Calculations with PBEsol in VASP are used to find, among 8 crystals of three elements, one whose maximum zone-centre phonon frequency without LO shift equals 181.7 cm⁻¹ within 5.0 cm⁻¹. One candidate is calculated at a time.

Each candidate's bulk modulus has already been calculated. The values are given in the table below.

\begin{tabular}{lr}
\hline
candidate & bulk modulus (GPa) \\
\hline
Ta2VMo3 (P4/mmm) & 245.2 \\
InTlTe2 (I4/mcm) & 26.9 \\
RbAgS (P4/nmm) & 30.3 \\
HfRuSi (half-Heusler) & 167.2 \\
BaSrBi (Imm2) & 25.9 \\
TaRu2W (Pmmm) & 296.8 \\
Ba2PCl (R-3m) & 30.9 \\
BaPbO2 (R-3m) & 44.4 \\
\hline
\end{tabular}

For crystals of three elements, earlier results indicate that bulk modulus and maximum zone-centre phonon frequency without LO shift mostly rise together. Candidates with a higher bulk modulus are therefore expected to have a higher maximum zone-centre phonon frequency without LO shift.

For RbAgS, the first crystal calculated, the maximum zone-centre phonon frequency without LO shift is 220.6 cm⁻¹. As the result exceeds the target, the next candidate should have a lower bulk modulus. BaSrBi, with 25.9 GPa, yields 109.6 cm⁻¹. Since the result is below target, InTlTe2 is chosen for its higher bulk modulus of 26.9 GPa. It gives 182.9 cm⁻¹. This crystal is the one that was sought, and the search ends here.